Selecting one of the crystals of space group Cm by its formation energy

Among 9 crystals of space group Cm, I searched for one whose formation energy equals -3.06 eV/atom to within 0.01 eV/atom, using PBEsol calculations in SIESTA 5.4.2, one candidate at a time.

From earlier calculations, I have the following values of mean nearest-neighbour distance for the candidates.

```
candidate	mean nearest-neighbour distance (Å)
AlGa4As2P3	2.39
Lu2SiGeO7	1.78
Al2B3P4N	1.87
NaLiMn3Te4	2.75
Mn2CuSbSe4	2.47
Li2Mn3Te4	2.72
Zn2Hg3Te4Se	2.67
Al2B3P3N2	1.78
WSiGe	2.63
```

I picked the next candidate using a trend seen in earlier results for crystals of space group Cm, where those with a larger mean nearest-neighbour distance mostly also have a higher formation energy.

The first candidate is AlGa4As2P3, whose formation energy comes out as -0.39 eV/atom. Because this is too high, I picked Lu2SiGeO7 next, with a smaller mean nearest-neighbour distance (1.78 Å). The calculation yields -3.06 eV/atom. This crystal is therefore the one I was looking for.